This search aims to identify, among 11 crystals of space group P-4m2, one whose longitudinal speed of sound equals 8.864 km/s within 0.100 km/s. The longitudinal speed of sound of each candidate is computed individually with LDA in CP2K 2026.2. The table below gives the known mean atomic mass of every candidate.

| candidate | mean atomic mass (u) |
|---|---|
| AlGa3P4 | 45.01 |
| Ga2SbP | 73.05 |
| Si5Sn3 | 62.07 |
| GaBP2 | 35.62 |
| ScInN2 | 46.95 |
| TiSiC2 | 24.99 |
| InAlSb2 | 96.33 |
| GaInBi2 | 150.63 |
| ZrTiCo2Sb2 | 83.41 |
| Ge3C | 57.48 |
| In2AsP | 83.88 |

Among crystals of space group P-4m2, earlier results indicate that a higher mean atomic mass mostly goes with a lower longitudinal speed of sound. The search uses this as a guide. The first calculation concerns Si5Sn3. Its longitudinal speed of sound comes out at 5.625 km/s. Since the value falls short of the target, the next candidate should have a lower mean atomic mass. The calculation for GaBP2, whose mean atomic mass is 35.62 u, gives 7.854 km/s. Because the result lies below the target, the choice falls on a crystal with a lower mean atomic mass, namely TiSiC2 (24.99 u). The calculated value is 8.801 km/s. With this result inside the tolerance, the search identifies this crystal as the one sought.